# Identifying a crystal with a given density among crystals that contain palladium

We search 13 crystals that contain palladium for one with a density of 11.4 g/cm³ to within 0.2 g/cm³. Candidates are calculated one after another using PET-OMat-S in UPET 0.3.1. As a guide, the known values of the mean atomic mass are listed below for each candidate.

| candidate | structure | mean atomic mass (u) |
|---|---|---|
| ZrPdSi2 | Pmn2_1 | 63.5 |
| Ni3Pd | Cmmm | 70.6 |
| Al2Ni9Pd | P4/mmm | 57.4 |
| CoPdRu2Si8 | P2/m | 49.3 |
| ZnAlPd5Pt | P4/mmm | 102.4 |
| Be5Pd | F-43m | 25.2 |
| Mn2Ni5Pd | Pmmm | 63.7 |
| Li4In2CoPd | R3m | 52.8 |
| PdAs | Cmc2_1 | 90.7 |
| Ni3PdPt2SiGe2 | Pm | 94.0 |
| CoPd3Pt2Si3 | Pm | 94.7 |
| NiPd | P4/mmm | 82.6 |
| CoPd | P3m1 | 82.7 |

Earlier results for crystals that contain palladium show that those with a higher mean atomic mass mostly have a higher density. This tendency guides the choice among the candidates. The search begins with Mn2Ni5Pd. Its density is 8.9 g/cm³. This is too low, so a crystal with a higher mean atomic mass comes next: PdAs, whose mean atomic mass is 90.7 u. It gives 8.5 g/cm³. Against the expected trend, PdAs moves the result away from the target, which shows that the mean atomic mass is not all that counts. We continue the search. With the result below the target, we continue with ZnAlPd5Pt, whose mean atomic mass is higher at 102.4 u. It gives 11.4 g/cm³. This value agrees with the target of 11.4 g/cm³ within the tolerance, so this crystal is the one looked for.